We look among 12 crystals of three elements for one whose volume per atom equals 31.90 Å³ to within 0.60 Å³. Each candidate in turn receives an LDA calculation in SIESTA. The table below gives the known mean atomic mass of each candidate.

| candidate | structure | mean atomic mass (u) |
|---|---|---|
| ZnCu2O4 | I4_1/a | 36.64 |
| Hg5Te3Se2 | I-4m2 | 154.37 |
| KCoF3 | cubic perovskite | 31.01 |
| Ba3SnO4 | I4/mmm | 74.34 |
| HfTaC2 | P-4m2 | 95.87 |
| AgHgN | P-6m2 | 107.49 |
| ZnSnO2 | P2_1/m | 54.02 |
| NbMnB | P-62m | 52.88 |
| InBSb2 | R3m | 92.29 |
| PtWS4 | P2/m | 84.53 |
| TaWSe4 | P2/m | 113.45 |
| YScN2 | C2 | 40.47 |

Among crystals of three elements, a higher mean atomic mass mostly goes with a larger volume per atom, as earlier results show. The search uses this relation to choose its candidates.

1. We take KCoF3 first and obtain a volume per atom of 12.40 Å³.
2. This result is too low, so we turn to a crystal with a higher mean atomic mass: Hg5Te3Se2, whose mean atomic mass is 154.37 u. It gives 32.10 Å³.

This crystal matches the target 31.90 Å³ and ends the search after two runs.